I am searching 9 crystals that contain sulfur for an effective hole mass of 0.399 mₑ, within 0.020 mₑ, calculating one candidate at a time with mBEEF in VASP. Before these runs, the structures were relaxed with HSE06. Here is the minimum direct gap of each candidate, as known from earlier work:

| candidate | structure | minimum direct gap (eV) |
|---|---|---|
| ScCuS2 | R-3m | 2.27 |
| GaCuS2 | R-3m | 1.76 |
| ZnHg2PbS4 | R3m | 0.89 |
| AlCuS2 | R-3m | 2.50 |
| Zn2Cd2SeS3 | R3m | 1.90 |
| CuCSN | P6_3mc | 2.67 |
| In2S3 | Cc | 2.35 |
| YCuS2 | R-3m | 2.81 |
| AgSbS | Pnma | 0.47 |

I go by a trend among crystals that contain sulfur: a larger minimum direct gap usually comes with a larger effective hole mass.

Candidate 1 is ScCuS2. Result: 0.562 mₑ. To bring the value down I chose GaCuS2, whose minimum direct gap of 1.76 eV is smaller. Its result is 0.684 mₑ. GaCuS2 went the wrong way, contrary to the rule of thumb. Clearly the minimum direct gap is not the only factor. To bring the value down I chose ZnHg2PbS4, whose minimum direct gap of 0.89 eV is smaller. Its result is 0.392 mₑ. Close enough to 0.399 mₑ. This is the one.